Among crystals of four elements, a crystal with the wanted minimum direct gap

The task is to find, among 11 crystals of four elements, a crystal whose minimum direct gap lies within 0.100 eV of 1.339 eV. Candidates are calculated one after the other with r2SCAN+D3(BJ) in the unnamed plane-wave code. The following table lists the formation energy of each candidate, taken from earlier calculations.

```
candidate          formation energy (eV/atom)
La2MgTiO6 (R-3)                         −3.61
Sr3LiNbO6 (R-3c)                        −3.06
Ga5AsP3N (Imm2)                         −0.39
InPSe2S2 (C2)                           −0.46
YSc2GaN4 (I4/mmm)                       −1.59
ScGaIn2O6 (R3)                          −2.40
Sb4Te3Se2S (Cm)                         −0.22
WMoTe2S2 (Cm)                           −0.59
BaYSe2F (P4/mmm)                        −2.89
Zn2SiGeAs4 (I-4)                        −0.24
Sb6Te4Se4S (Cm)                         −0.22
```

Since earlier results for crystals of four elements show that those with a higher formation energy mostly have a smaller minimum direct gap, the formation energy of each candidate offered a guide to where its minimum direct gap would lie.

The first candidate is Sb4Te3Se2S, and its minimum direct gap comes out as 0.266 eV. With the value too low, a candidate with a lower formation energy follows. YSc2GaN4, whose formation energy is −1.59 eV/atom, gives 0.886 eV. The last two results, joined by a straight line, point to a formation energy of about −2.59 eV/atom. Running ScGaIn2O6 (−2.40 eV/atom), the nearest remaining, gives 3.287 eV. Taken together, the results so far and the rule that guided the search place the formation energy of the wanted crystal between −2.40 eV/atom and −1.59 eV/atom. None of the candidates still untried falls within that interval, so the search ends here after three runs. The closest result was that of YSc2GaN4, at 0.886 eV.